### Finding a crystal with a given formation energy among crystals that contain tantalum

Aim of this series: pick out, from 8 crystals that contain tantalum, a crystal with a formation energy of -0.589 eV/atom within 0.020 eV/atom, calculating one candidate at a time with PET-MAD-S 1.6 in UPET. The volume per atom of each candidate was already known from earlier calculations:

| candidate | structure | volume per atom (Å³) |
|---|---|---|
| Ta3Nb | Cmmm | 18.2 |
| Ti2TaNbRu4 | Pmmm | 15.3 |
| TaNbC | P3m1 | 14.0 |
| Hf3TaWC5 | Imm2 | 11.6 |
| TaMo3As4 | P-6m2 | 16.5 |
| Ta2WN3 | P-6m2 | 10.5 |
| ZrTa3Si2 | Pmc2_1 | 16.7 |
| TiTa2CN2 | Amm2 | 11.4 |

For crystals that contain tantalum, earlier results showed volume per atom and formation energy rising together: where the volume per atom was larger, the formation energy was mostly higher as well. The candidates were chosen accordingly. Started with TaMo3As4, which gave -0.345 eV/atom. Above target, so the search went to TaNbC, whose volume per atom of 14.0 Å³ is smaller. Result: -0.674 eV/atom. Linear estimate from the last two results: target at a volume per atom of about 14.6 Å³. Closest remaining candidate was Ti2TaNbRu4 (15.3 Å³). Result: -0.593 eV/atom. That matched the target of -0.589 eV/atom within the tolerance, and the search among crystals stopped here.